Change in volume per atom of V (bcc) versus pressure: search for a target value

Target: a change in volume per atom of -4.65 % for V (bcc), within 0.20 %. The pressure is varied, and each run is calculated with PBEsol in VASP. Only the settings 2.5, 5, 7.5 and 10 GPa are accessible to the calculations.

At 2.5 GPa, the first run yields -1.24 %. With the value of the first run too high at the extreme setting, the search can proceed in one direction only. It continues with 7.5 GPa, giving -3.51 %. A straight line through the two latest results meets the target near 10.0 GPa, so 10 GPa is run next. It gives -4.56 %. With the target of -4.65 % met within tolerance, no further run is needed. The search took three runs.